For ErNbO4 (I-4m2), the question is which biaxial strain in the (001) plane brings the density to 6.20 g/cm³, within 0.01 g/cm³. This is answered by calculations with PBEsol in the unnamed plane-wave code. Runs are limited to -2, -1, 0, +1 and +2 %, and no intermediate settings are available.

The initial calculation at 0 % yields 6.25 g/cm³. So far the value is too high. It is known that stretching a crystal usually lowers its density. The search therefore moves to +2 %, which gives 6.15 g/cm³.

A linear estimate from the last two results places the target near +1.0 %. We therefore run at +1 %, the closest available setting, and obtain 6.20 g/cm³. With this, the target of 6.20 g/cm³ is met within the tolerance, and the search stops here.